# Identifying a crystal with a target elastic constant C13 among crystals that contain silicon

Which of 13 crystals that contain silicon has an elastic constant C13 of 51.66 GPa, within 5.00 GPa? We calculated the elastic constant C13 with PBE in CP2K 2026.2, one candidate at a time.

The mean nearest-neighbour distance of each candidate, known from earlier calculations, is listed in the following table.

| candidate | mean nearest-neighbour distance (Å) |
|---|---|
| YPd2Si2 (I4/mmm) | 2.55 |
| CoRuSi2 (P4/mmm) | 2.46 |
| SiGe2Pb (P-4m2) | 2.55 |
| SiGe4Sn (P3m1) | 2.50 |
| SrLi2Si2 (I4/mmm) | 2.67 |
| SiGe7 (P3m1) | 2.47 |
| Si2Ge (I-4m2) | 2.40 |
| SiGePb2 (R3m) | 2.73 |
| ZnSiN2 (P-6m2) | 1.94 |
| TiSi2C3 (I-4m2) | 1.93 |
| Si3Ge3Sn4 (R3m) | 2.57 |
| ZnSiN2 (R3m) | 1.79 |
| SiGeO4 (I-4m2) | 1.81 |

Among crystals that contain silicon, a larger mean nearest-neighbour distance has mostly been found together with a lower elastic constant C13 in earlier results, and the selection of candidates was guided accordingly.

We began with ZnSiN2 (R3m), for which the elastic constant C13 is 80.60 GPa.

The value lies above the target. The next candidate, ZnSiN2 (P-6m2), has a larger mean nearest-neighbour distance of 1.94 Å and gives 136.23 GPa.

Contrary to the rule of thumb, the result for ZnSiN2 (P-6m2) moved away from the target, indicating that the mean nearest-neighbour distance is not the only factor. To lower the result, we selected a crystal with a larger mean nearest-neighbour distance: SiGe4Sn, at 2.50 Å. Its calculation yields 24.88 GPa.

A straight line through the two most recent results meets the target at a mean nearest-neighbour distance near 2.37 Å. The nearest remaining candidate, Si2Ge with 2.40 Å, gives 48.84 GPa.

With the tolerance met, this crystal is identified as the one sought.